## Finding the strain along [111] under uniaxial stress for a target density in BeS (zinc blende)

At which strain along [111] under uniaxial stress does the density of BeS (zinc blende) come to 2.413 g/cm³? The answer is found by calculations with PBEsol in GPAW 26.7.0. A deviation of up to 0.005 g/cm³ is accepted. Calculations are restricted to the settings -3, -1.5, 0, +1.5 and +3 %.

The first run is at 0 %. It gives 2.390 g/cm³. The current value is too low. It is known that stretching a crystal usually lowers its density. The search therefore moves to -1.5 %, which gives 2.414 g/cm³.

This value lies within the tolerance. The search is complete after two runs. From the runs, the setting for exactly 2.413 g/cm³ is estimated at about -1.44 % by interpolation.